I search 10 point defects in crystals that contain aluminium for a substitution energy of 7.6 eV, within 0.1 eV. Each candidate gets its own r2SCAN calculation in the unnamed plane-wave code.

Earlier calculations give the change in volume per atom for each candidate, listed below.

| candidate | crystal structure | defect | change in volume (%) |
|---|---|---|---|
| Al4CuPt | R-3m | Cd-doped, cell of 24 atoms | 1.75 |
| Al5In2As4P3 | R3m | Sn-doped, cell of 42 atoms | 1.86 |
| Al4Ga2Sb5As | P3m1 | Pb-doped, cell of 48 atoms | 1.59 |
| AlAgTe2 | I-42d | Zn-doped, cell of 32 atoms | 0.13 |
| AlIn5Sb2P4 | P3m1 | S-doped, cell of 36 atoms | -1.31 |
| Al7Si | P4/mmm | Sn-doped, cell of 64 atoms | 1.39 |
| AlFe3 | Fm-3m | Cu-doped, cell of 32 atoms | 0.11 |
| YSc3Al2N6 | C2 | Mg-doped, cell of 36 atoms | 0.22 |
| AlN | wurtzite | Na-doped, cell of 48 atoms | 1.88 |
| YAl2 | cubic Laves | Zr-doped, cell of 24 atoms | -1.76 |

Among point defects in crystals that contain aluminium, a larger change in volume per atom mostly goes with a higher substitution energy, according to earlier results. That guides which candidate I try.

1. The first candidate is Cd-doped Al4CuPt, with a substitution energy of 1.3 eV.
2. The result falls short, so a crystal with a larger change in volume per atom comes next. For Na-doped AlN (1.88 %) I get 7.5 eV.

That is within the tolerance, so this is the crystal the search was for.